Which of 11 crystals that contain gallium has a mean nearest-neighbour distance of 2.485 Å, within 0.020 Å? The mean nearest-neighbour distance is calculated with SevenNet-0 in SevenNet 0.13.0, one candidate at a time. The mean atomic mass is already known for each candidate:

| candidate | structure | mean atomic mass (u) |
|---|---|---|
| GaNi | CsCl type | 64.21 |
| Zr6Ga2Ag | P-62m | 88.30 |
| ScGaIn2N4 | Cm | 50.04 |
| GaFeSb2O6 | R3 | 46.51 |
| Zn2Al3GaO8 | R-3m | 29.24 |
| Li3AlGa2O6 | C2/m | 23.60 |
| Sc2GaBiO6 | Cm | 46.46 |
| Al2Ga5Sb4As3 | R3m | 79.60 |
| Al2GaInO6 | Pm | 33.45 |
| GaIn3N4 | P3m1 | 58.78 |
| GaAlAs2 | R3m | 61.64 |

Earlier results for crystals that contain gallium show that those with a higher mean atomic mass mostly have a larger mean nearest-neighbour distance. This trend guides the choice of candidates, and it applies only to crystals that contain gallium. First candidate: Al2Ga5Sb4As3, giving 2.556 Å. The next candidate, GaNi, has a lower mean atomic mass of 64.21 u and gives 2.524 Å. A linear estimate through the last two points gives a mean atomic mass of about 45.45 u, so Sc2GaBiO6, at 46.46 u, is next. It yields 2.061 Å. By linear estimate from the last two results, the target lies near a mean atomic mass of 62.71 u. The closest remaining candidate, GaAlAs2 at 61.64 u, gives 2.482 Å. The value lies within the tolerance, so this crystal is the answer to the search.